We seek, among 11 crystals that contain sulfur, a crystal whose band gap is 0.53 eV, to within 0.02 eV. Candidates are calculated one after another with PBEsol+D3(BJ) in GPAW. The structures used here come from an earlier relaxation with PBE.

The candidates and their known mean atomic masses appear in the table.

```
candidate    structure  mean atomic mass (u)
Lu4SeS3          Pm-3m                   109
Na2ZnS2           Ibam                    35
NaInCuS3          Imm2                    50
AlGaIn2S6           R3                    52
Zn2Hg2SeS3        Pmm2                    88
Cd8Te3Se4S        P3m1                   102
ZnCdSeS            R3m                    72
CuAgS2          P2_1/c                    59
MgZn2CdTeS3       Pmm2                    61
CdS          rock salt                    72
CdHgTeS           P3m1                   118
```

Among crystals that contain sulfur, a higher mean atomic mass has in earlier results mostly gone together with a smaller band gap. The search draws on this tendency.

For ZnCdSeS, the first candidate, the calculation yields 0.48 eV.

Too low a result points to a crystal with a lower mean atomic mass. The choice is MgZn2CdTeS3, with 61 u. It yields 0.53 eV.

This lies within the tolerance. This crystal is the one that was sought.